This section describes how I searched for the biaxial strain in the (0001) plane at which the band gap of Mo2Se3S (P-6m2) equals 0.315 eV within 0.004 eV, with calculations at the LDA level in CP2K 2026.2. Prior to these calculations, the crystal structures were relaxed with PBE+D3(BJ). Only -1.5, -0.75, 0, +0.75 and +1.5 % can be used as settings.

A first run at -0.75 % results in 0.336 eV. Because the result is too high and a single point gives no direction, the next run was at -1.5 %. It yields 0.361 eV. Drawing a straight line through the two most recent results puts the target at roughly -0.12 %. The nearest setting I can use is 0 %. It gives 0.314 eV. That is close enough to the target of 0.315 eV, and no further runs were needed.